Here are 13 elemental crystals. We want one whose elastic constant C44 comes to 76 GPa, within 5 GPa. Candidates are calculated one after another with revTPSS in VASP.

Earlier calculations already give the volume per atom of each candidate. The table below lists them.

| candidate | volume per atom (Å³) |
|---|---|
| Si (diamond) | 20.103 |
| Sn (diamond) | 35.063 |
| Ni (fcc) | 10.359 |
| C (diamond) | 5.645 |
| Ta (bcc) | 17.773 |
| Cu (fcc) | 11.197 |
| Mo (bcc) | 15.559 |
| Y (fcc) | 31.716 |
| Au (fcc) | 17.044 |
| Au (bcc) | 17.088 |
| La (fcc) | 34.571 |
| Ti (fcc) | 16.927 |
| Fe (bcc) | 10.950 |

For elemental crystals, the volume per atom and the elastic constant C44 tend to move in opposite directions. Earlier results show that a larger volume per atom mostly means a lower elastic constant C44. The search follows that hint.

First up is C, with a result of 566 GPa.

This is above the target. A candidate with a larger volume per atom should help, and Sn has one, at 35.063 Å³. Its result is 25 GPa.

The last two results define a straight line. It reaches the target at a volume per atom of roughly 32.290 Å³. Y, at 31.716 Å³, is the nearest candidate left, and it gives 35 GPa.

A straight line through the last two results puts the target at a volume per atom of about 17.993 Å³. Of the candidates left, Ta comes nearest, at 17.773 Å³. It gives 89 GPa.

Drawing a straight line through the last two results suggests a volume per atom of about 21.130 Å³. Next is Si, which comes nearest with 20.103 Å³. It returns 75 GPa.

That result is close enough to the target of 76 GPa. The search ends with this crystal.